At which strain along [110] under uniaxial stress does the minimum direct gap of Sr2HfSnO6 (I4/m) come to 6.265 eV, within 0.020 eV? HSE06@PBE calculations in GPAW 26.7.0 were used to find out. Before these calculations, all structures were relaxed with LDA. The calculations could be set up at -1, 0, +1 and +2 % and at no other settings.

Run one was done at 0 % and gave 6.370 eV. This was too high. With only one run, the direction was not yet known, so a second run was made at +2 %. It gave 6.216 eV.

A straight line through the last two runs reached the target at about +1.4 %. The nearest available setting was +1 %, which gave 6.293 eV. Although 6.265 eV fell between the results for +1 % and +2 %, neither was within the tolerance, and these two settings were adjacent. The closest run was +1 %, which gave 6.293 eV. By linear interpolation, the target corresponded to about +1.4 %.

A complete log of the runs, in order of execution, follows.

```
strain (%)  minimum direct gap (eV)
0                             6.370
2                             6.216
1                             6.293
```